How to screen crystals of two elements for a target minimum direct gap

Using PBEsol in the unnamed code, we will calculate the minimum direct gap of 11 crystals of two elements one by one until we find one at 1.45 eV, allowing a deviation of 0.30 eV. Since the formation energy of each candidate was calculated earlier, we can list it right away:

| candidate | structure | formation energy (eV/atom) |
|---|---|---|
| BaTe3 | P-42_1m | -0.9228 |
| BaF2 | Pnma | -3.8765 |
| HfS2 | Pca2_1 | -1.5095 |
| Cs2O | R-3m | -1.0765 |
| LiF | rock salt | -2.9591 |
| SiGe7 | Cm | 0.0046 |
| Co3O4 | Fd-3m | -1.0635 |
| Ga2Se3 | P6_122 | -0.5335 |
| Al4O5 | Cmcm | -2.6079 |
| SiC | zinc blende | -0.2730 |
| HgP4 | P2_1/c | 0.0284 |

What do earlier results for crystals of two elements tell us? Mostly, a higher formation energy goes together with a smaller minimum direct gap, and we will let this guide the choice.

First on the list is BaF2, which gives a minimum direct gap of 7.06 eV. That is too high, so next is a crystal with a higher formation energy: HfS2, at -1.5095 eV/atom. It gives 1.37 eV. Here we have found the crystal we wanted, after two runs.